**Choosing the share of Ni replaced by Pd that gives Ni (fcc) a target Debye temperature**

This search seeks the share of Ni replaced by Pd for which the Debye temperature of Ni (fcc) equals 461.1 K within 10.0 K. All runs are PBEsol calculations in the unnamed plane-wave code. Only the settings 0, 25, 50, 75 and 100 % are available for calculation.

Starting at 50 %, the result is 396.4 K. This is below the target. Since one run gives no direction, a second is made at 100 %. The result is 282.8 K.

A straight line through the last two runs reaches the target at about 22 %. The nearest available setting is 25 %, which gives 457.2 K. This result matches the target of 461.1 K within the tolerance. The search ends here, after three runs.

The table below lists all runs described above in the order in which they were made.

```json
[
  {"share replaced (%)": 50, "elastic Debye temperature (K)": 396.4},
  {"share replaced (%)": 100, "elastic Debye temperature (K)": 282.8},
  {"share replaced (%)": 25, "elastic Debye temperature (K)": 457.2}
]
```